We search 8 crystals with the cubic Laves structure that contain cobalt for a maximum zone-centre phonon frequency without LO shift of 365.7 cm⁻¹, allowing 5.0 cm⁻¹ either way. One candidate at a time, the maximum zone-centre phonon frequency without LO shift is calculated with PBEsol in the unnamed code.

For each candidate, the bulk modulus is already known from earlier calculations. The values are collected in the following table.

| candidate | bulk modulus (GPa) |
|---|---|
| Co2Mo | 271.2 |
| ScCo2 | 92.6 |
| NbCo2 | 260.6 |
| MnCo2 | 184.2 |
| ThCo2 | 163.5 |
| ZrCo2 | 208.3 |
| Co2W | 317.2 |
| TaCo2 | 271.5 |

Among crystals with the cubic Laves structure that contain cobalt, a higher bulk modulus usually goes with a higher maximum zone-centre phonon frequency without LO shift, according to earlier results. This helps us decide which candidate to try next.

Starting with TaCo2, we find a maximum zone-centre phonon frequency without LO shift of 375.5 cm⁻¹.

The result is above the target. We therefore move to a lower bulk modulus and try NbCo2 (260.6 GPa), which gives 367.1 cm⁻¹.

This is the crystal we were looking for.